Calculations with PBE in Quantum ESPRESSO 7.5 are used to find out which pressure brings the band gap of Li7AuO4 (R-3m) to 3.00 eV, to within 0.02 eV. Only a fixed set of settings is available for the runs, namely 0, 4, 8 and 16 GPa.

The value at 0 GPa, the first setting tried, is 2.59 eV. Since the first result was too low and it came from the setting at the very end of the range, the search had to move in the only direction left. This led to 4 GPa, which gave 2.73 eV. From the last two runs, a straight line would reach the target near 11.7 GPa. Since the nearest available setting is 8 GPa, the next run uses it and gives 2.85 eV. The last two results suggest, using a straight line, that the target lies at about 13.0 GPa. The run at 16 GPa, the nearest available setting, gives 3.00 eV. With this value inside the tolerance, the search is finished.